Finding the biaxial strain in the (001) plane that gives Li9BiSb2 (Immm) its target strain normal to the plane

At which biaxial strain in the (001) plane does the strain normal to the plane of Li9BiSb2 (Immm) hit -0.24 %, within 0.02 %? We find out by running HSE06 calculations in the unnamed plane-wave code. The settings available for runs are -1.5, -0.75, +0.75 and +1.5 %, and only those.

At -0.75 %, the first result is 0.13 %. So far the result is too high. We know that a crystal that is stretched in a plane usually gets thinner across it, so that points to +0.75 % as the next setting. It gives -0.12 %. The straight line through the two most recent runs hits the target around +1.47 %. At +1.5 %, the nearest available setting, we get -0.24 %. Close enough to the target of -0.24 %, so we are done after three runs.

For reference, here are all the runs described above, in the order they were made:

| strain (%) | normal strain (%) |
|---|---|
| -0.75 | 0.13 |
| 0.75 | -0.12 |
| 1.5 | -0.24 |